We seek, among 11 crystals that contain scandium, a crystal whose formation energy is −2.35 eV/atom, to within 0.10 eV/atom. Candidates are calculated one after another with RPBE in SIESTA 5.4.2.

The table below lists the volume per atom of each candidate, as known from earlier calculations.

```
candidate   structure  volume per atom (Å³)
Lu2ScZn9        P-3m1                 18.24
ScN          P6_3/mmc                 13.85
YScO3              R3                 14.20
LiScZrHfO6        I-4                 12.84
KScHf2O6         Amm2                 14.42
ScAlN2            R3m                 12.84
Lu2Mg9Sc        P-3m1                 24.68
ScInO3            R32                 13.04
ScAlO3           C2/m                 11.72
ScAlCu2O4       P-3m1                 11.97
Sc2GeTe4         Cccm                 30.96
```

For crystals that contain scandium, previous results link the two properties. A larger volume per atom usually comes with a higher formation energy. This guides the choice.

The search starts with Lu2ScZn9. The result is −0.21 eV/atom. The result exceeds the target. We therefore turn to ScAlO3, whose volume per atom of 11.72 Å³ is smaller. Its value is −3.11 eV/atom. By a linear estimate from the last two results, the target corresponds to a volume per atom near 13.43 Å³. The closest remaining candidate is ScInO3 (13.04 Å³), which yields −2.40 eV/atom. With this result the target is met within the tolerance. This crystal is the answer, and the search took three runs.